Which of 15 crystals that contain germanium has a minimum direct gap of 3.107 eV, within 0.200 eV? Candidates are calculated one at a time with SCAN using GPAW. The structures used here come from an earlier relaxation with r2SCAN. Each candidate has a known mean atomic mass. These values are listed here.

| candidate | structure | mean atomic mass (u) |
|---|---|---|
| Si2GeO6 | C2 | 24.98 |
| MgGeO2 | R-3m | 32.23 |
| TiPtGe | half-Heusler | 105.19 |
| Ge2TeSe | Cm | 87.96 |
| MgGe3O7 | C2 | 32.20 |
| SiGe3 | P3m1 | 61.49 |
| Si2GeSn | P-4m2 | 61.88 |
| In2SiGeO7 | Cm | 40.21 |
| Si5Ge3 | Cmm2 | 44.79 |
| SiGe4Sn | P2_1 | 72.89 |
| HfGe3O8 | P2/m | 43.70 |
| SiGe | P3m1 | 50.36 |
| GeO2 | P6_222 | 34.88 |
| BaGeF6 | R-3m | 40.49 |
| GeC5 | P3m1 | 22.11 |

For crystals that contain germanium, earlier data link mean atomic mass and minimum direct gap in opposite directions. A higher mean atomic mass mostly comes with a smaller minimum direct gap. The search follows this link.

The search starts with Ge2TeSe. The result is 0.770 eV. The value falls short of the target. The search moves to a lower mean atomic mass. SiGe3 has 61.49 u and gives 0.239 eV. This goes against the rule of thumb. SiGe3 moved the result away from the target. Factors other than the mean atomic mass play a part. Being below the target, the result points to a lower mean atomic mass. For Si2GeO6 (mean atomic mass 24.98 u), the calculation gave 5.667 eV. By a straight line through the last two results, the target lies near a mean atomic mass of 42.20 u. The next candidate is HfGe3O8, with 43.70 u. It gives 2.100 eV. A straight line through the last two results puts the target at a mean atomic mass of about 38.42 u. Of the crystals left, In2SiGeO7 comes nearest, with 40.21 u. It gives 3.094 eV. The result is within the tolerance of the target. This crystal is the answer, found after five runs.